The question is which strain along [111] under uniaxial stress gives InTe (rock salt) a mean nearest-neighbour distance of 3.0742 Å, with a tolerance of 0.0007 Å. PBEsol calculations in GPAW settle it. The available settings are -2.4, -1.2, 0, +1.2 and +2.4 %. No other setting can be run.

The first run, at −1.2 %, gives 3.0671 Å. It is known that stretching a crystal usually moves its atoms apart. Because the current value is too low, the next run used 0 % and obtained 3.0702 Å.

By a straight line through the last two runs, the target lies at about +1.5 %. Taking the nearest setting, +1.2 %, the result is 3.0737 Å. That result is within the tolerance, and the search stops after three runs.